The question is this. Which of 11 crystals of space group P4/mmm has a density of 6.462 g/cm³, within 0.300 g/cm³? The density is calculated for one candidate at a time, with PBE in Quantum ESPRESSO.

The mean atomic mass requires no new calculation. The table shows it for every candidate.

```json
[
  {"candidate": "Mn2ZnAl", "mean atomic mass (u)": 50.6},
  {"candidate": "PdW", "mean atomic mass (u)": 145.1},
  {"candidate": "HfCd2SnO6", "mean atomic mass (u)": 61.8},
  {"candidate": "LaV2AgO6", "mean atomic mass (u)": 44.5},
  {"candidate": "TaCrN2", "mean atomic mass (u)": 65.2},
  {"candidate": "CoAg", "mean atomic mass (u)": 83.4},
  {"candidate": "Rb2Sn2O5", "mean atomic mass (u)": 54.3},
  {"candidate": "NbAlCo2", "mean atomic mass (u)": 59.4},
  {"candidate": "Ca2LiGaO4", "mean atomic mass (u)": 27.6},
  {"candidate": "Hf2SN", "mean atomic mass (u)": 100.8},
  {"candidate": "BaCaSeO", "mean atomic mass (u)": 68.1}
]
```

For crystals of space group P4/mmm, earlier results indicate that the mean atomic mass and the density tend to rise together. This informs which candidate to try. The starting candidate is Hf2SN. The value obtained is 11.506 g/cm³. The value is too high. A lower mean atomic mass is called for, so NbAlCo2 comes next (59.4 u). The result is 7.684 g/cm³. On a linear estimate, the target corresponds to a mean atomic mass of about 46.2 u. The nearest remaining candidate is LaV2AgO6, with a mean atomic mass of 44.5 u. It yields 6.474 g/cm³. This crystal meets the requirement, and the search ends.